## The effective hole mass of SiSn3O8 (Cmmm) as a function of the biaxial strain in the (100) plane

A search was made for the biaxial strain in the (100) plane at which the effective hole mass of SiSn3O8 (Cmmm) equals 1.694 mₑ to within 0.005 mₑ, using PBE as implemented in GPAW. Calculations are available only at 0, +1, +2 and +3 %, so the search is confined to these settings.

At 0 %, the initial run yields 1.582 mₑ.

With the first run placed at one end of the range of settings and its result too low, the remaining candidates all lay on one side, and the following run, at +1 %, gave 1.604 mₑ.

The last step went in the right direction but not far enough, so the next calculation is made further on, at +3 %. It gives 1.691 mₑ.

This is close enough to the target of 1.694 mₑ, and the search ended after three runs.